# Locating a target mean nearest-neighbour distance within a set of crystals that contain hafnium

We sought which of 11 crystals that contain hafnium has a mean nearest-neighbour distance of 2.302 Å, within 0.020 Å, calculating the mean nearest-neighbour distance one candidate at a time with PET-OMat-S in UPET.

The mean atomic mass of each candidate, which was already known, is listed in the following table.

| candidate | structure | mean atomic mass (u) |
|---|---|---|
| Hf2VN3 | P-3m1 | 75.0 |
| Zr2HfCN2 | P3m1 | 66.8 |
| HfTaNbC3 | P-3m1 | 81.4 |
| Hf2NbC3 | Immm | 81.0 |
| Hf2TaSi2Ge4 | C222 | 98.3 |
| HfPtSe2S2 | Imm2 | 99.3 |
| Hf5P3CN | Cm | 101.1 |
| HfNi2 | I4/mmm | 98.6 |
| Zr4HfN5 | I4/mmm | 61.3 |
| ZrHfNbNiSi4 | Pm | 66.7 |
| HfSiGe2O8 | Cmm2 | 40.0 |

Earlier results for crystals that contain hafnium show that those with a higher mean atomic mass mostly have a larger mean nearest-neighbour distance. This guides the choice among the candidates.

A first calculation for Hf2TaSi2Ge4 gives 2.662 Å. Being too high, this led us to a candidate with a lower mean atomic mass, namely Zr2HfCN2 (66.8 u), for which the calculation gives 2.293 Å. The search therefore ends with this crystal, which is the one that was sought.